Search over pressure for a target volume per atom of Y2Al5BN8 (P3m1)

This search looked for the pressure that brought the volume per atom of Y2Al5BN8 (P3m1) to 11.9 Å³, within 0.1 Å³, using PBE calculations in GPAW. Only 0, 3, 6 and 9 GPa were available as settings for the runs.

The starting point was 3 GPa, where the value came out as 11.6 Å³. The last value was too low. The next setting, 0 GPa, was taken from the side indicated by the fact that pressure lowers the volume per atom, and the run gave 11.9 Å³. With 11.9 Å³ at 0 GPa, the target was met and the search stopped after two runs.